The elastic constant C44 of crystals of space group P6/mmm and a search for a target value

Among 13 crystals of space group P6/mmm, I look for one with an elastic constant C44 of 227.34 GPa, allowing 9.00 GPa either way. Each candidate is calculated separately with r2SCAN in VASP.

The following table lists the volume per atom for every candidate, as known from earlier calculations.

```
candidate  volume per atom (Å³)
ScB2                       10.1
ScNbB4                      9.5
SrIn2                      31.1
ZrB2                       10.3
VB2                         7.8
WSe3                       32.2
MnB2                        8.0
ThRu3B2                    13.5
ThAg2                      22.9
WO3                        15.1
SrHg2                      28.9
AlB2                        8.4
SrSn2                      33.1
```

Among crystals of space group P6/mmm, a larger volume per atom mostly goes with a lower elastic constant C44, as earlier results show. This tells me which candidate to try.

1. The first candidate is ThAg2. Its elastic constant C44 comes out as 31.92 GPa.
2. Since the value is too low, I choose a crystal with a smaller volume per atom, namely VB2 at 7.8 Å³. Its result is 231.81 GPa.

This crystal meets the requirement, so no further candidates need to be checked.